Search for a target density of states near the Fermi level among crystals of space group Imm2

The target was a density of states near the Fermi level of 0.483 states/eV per atom, within 0.040 states/eV per atom, and the candidates were 13 crystals of space group Imm2. I calculated them one at a time with LDA in FLEUR. The crystal structures had been relaxed with PBEsol before these calculations. The mean atomic mass of each candidate was already known and is listed below.

\begin{tabular}{lr}
\hline
candidate & mean atomic mass (u) \\
\hline
CoAg3 & 96 \\
Ca2MgHgPd & 82 \\
VNiPt & 102 \\
CoRu3 & 91 \\
Ni2PdPt2 & 123 \\
FeCoPt & 103 \\
Nb2CrCN2 & 46 \\
NiCuRu & 74 \\
IrRu3 & 124 \\
Al3Co & 35 \\
TiNbMo2 & 83 \\
CoNiPt & 104 \\
HfMo4CN4 & 63 \\
\hline
\end{tabular}

Earlier results for crystals of space group Imm2 showed that those with a higher mean atomic mass mostly had a higher density of states near the Fermi level, so I used that to guide the choice.

1. First I calculated CoNiPt. Its density of states near the Fermi level was 1.004 states/eV per atom.
2. Too high, so I moved to a lower mean atomic mass and tried NiCuRu, whose mean atomic mass is 74 u. The result was 1.489 states/eV per atom.
3. The step to NiCuRu led away from the target, against expectation, so the mean atomic mass did not tell the whole story. The search continued. Since the value was too high, I went for Nb2CrCN2, with a lower mean atomic mass of 46 u. It came out at 0.472 states/eV per atom.

With this crystal inside the tolerance, the search was complete after three runs.